At which strain along [100] under uniaxial stress does the volume per atom of TaNbN2 (C2/m) reach 10.87 Å³, within 0.01 Å³? Calculations with PBE in Quantum ESPRESSO answer this. Runs can only be done at -2.4, -1.6, -0.8 and 0 %. Nothing in between is available.

A first run at -2.4 % gives a value of 10.79 Å³. So far the result is too low. It is known that stretching a crystal usually gives it more volume. This points to -0.8 % as the next setting, and it gives 10.84 Å³. The linear estimate from the last two runs puts the target near +0.16 %. We run at 0 %, the closest setting, and obtain 10.87 Å³. That is close enough to the target of 10.87 Å³, so the search stops here after three runs.